We want the biaxial strain in the (001) plane at which PdSeS (P2_1/c) has a density of 6.01 g/cm³, give or take 0.01 g/cm³. The runs below use rev-vdW-DF2 in VASP. Only the following settings are available for the runs: -0.5, 0, +0.5 and +1 %.

The first run, at 0 %, gives 5.97 g/cm³. At this point the result is too low. The physics helps here: stretching a crystal usually lowers its density. So -0.5 % is the sensible next step, and it returns 6.01 g/cm³. That meets the target within the tolerance, and the search ends here.